The biaxial strain in the (001) plane at which the volume per atom of K3SbO4 (P-43n) reaches 20.1 Å³, within 0.1 Å³, was determined from r2SCAN calculations performed with VASP 6.6.1. Runs can be performed only at the settings -4.5, -3, -1.5 and 0 %, and no intermediate values are accessible.

At 0 %, a value of 20.5 Å³ was obtained. The value obtained so far was too high. Since stretching a crystal usually gives it more volume, the search moved to −3 %, which gave 19.7 Å³.

From a straight line through the two most recent points, the target is expected at about −1.5 %. The run at −1.5 %, the nearest available setting, yielded 20.1 Å³. Agreement within the tolerance was thereby reached after three runs, and the search was ended.